**A crystal with the wanted minimum direct gap among crystals of space group P3m1**

The task is to find, among 9 crystals of space group P3m1, one whose minimum direct gap is 1.22 eV, within 0.06 eV. I calculate candidates one by one with r2SCAN in VASP. Before these calculations, PBE+D3(BJ) serves to relax the crystal structures. Each candidate's mean atomic mass, already known beforehand, is in the table below.

\begin{tabular}{lr}
\hline
candidate & mean atomic mass (u) \\
\hline
ScAlO3 & 24 \\
ScGaO3 & 33 \\
GaIn3TeSe3 & 97 \\
GaIn3Te2Se2 & 103 \\
GaIn3Se2S2 & 80 \\
Sn4Se3S5 & 73 \\
W2Te3Se & 138 \\
Mo4SeS7 & 57 \\
ScInO3 & 42 \\
\hline
\end{tabular}

I let earlier results for crystals of space group P3m1 guide the choice. In those, the minimum direct gap is mostly smaller where the mean atomic mass is higher. Mo4SeS7 goes first, at 1.36 eV. The value is too high. Next is Sn4Se3S5, with a higher mean atomic mass of 73 u, and it gives 1.25 eV. This meets the target 1.22 eV within the tolerance, and the search ends with this crystal.